## Searching crystals that contain oxygen for a given formation energy

Among 16 crystals that contain oxygen, we are looking for one with a formation energy of -3.607 eV/atom, within 0.100 eV/atom. We compute the formation energy for one crystal after another, using LDA in CP2K.

Here is the volume per atom for each candidate, known from earlier calculations:

```
candidate         structure  volume per atom (Å³)
AlGa2InO6                R3                  9.87
SnO                    Cmce                 16.85
LaYAl2O6                R32                 10.19
CaGaAsO              P6_3mc                 18.15
SiC3O8                   C2                  8.30
Y2O3                  P-3m1                 12.85
LaCuO3                 R-3c                 11.13
Bi4INO4                C2/m                 18.30
As2Se2O              P4/nmm                 18.04
InCu3O2                Cmce                 15.07
Ca3ZnO4                Imm2                 14.57
Al2GaInO6             P-6m2                 10.72
LaTiO3     cubic perovskite                 11.68
Sn2OF2                 C2/m                 17.17
CaZnO2                 Cmmm                 14.58
Si3Sb4O12             I-43d                 13.56
```

We can use a trend from earlier results: among crystals that contain oxygen, the volume per atom and the formation energy mostly rise together. So when the formation energy should be higher, we pick a candidate whose volume per atom is larger. We begin with Sn2OF2. The calculation gives -1.957 eV/atom. Too high. LaTiO3, whose volume per atom is 11.68 Å³, is smaller in volume per atom and gives -3.558 eV/atom. So this crystal is the one we wanted, and we are done.